The aim here is to find the strain along [110] under uniaxial stress at which the mean nearest-neighbour distance of PdRh (P4/mmm) reaches 2.718 Å, within 0.001 Å. The calculations use MACE-MPA-0 in MACE. Only the settings -3.6, -2.4, -1.2 and 0 % were available for the calculations.

We start at 0 %, which gives 2.743 Å. The value so far is too high. Since stretching a crystal usually moves its atoms apart, the next setting should lie on the side that corrects this, so we try -2.4 %, which gives 2.726 Å.

Drawing a straight line through the last two results, we expect the target at about -3.5 %. The nearest setting we can use is -3.6 %. It gives 2.718 Å. With this result inside the tolerance, we can stop the search.

The runs discussed so far are summarised below in the order in which they were performed.

<table>
<tr><th>strain (%)</th><th>mean nearest-neighbour distance (Å)</th></tr>
<tr><td>0</td><td>2.743</td></tr>
<tr><td>-2.4</td><td>2.726</td></tr>
<tr><td>-3.6</td><td>2.718</td></tr>
</table>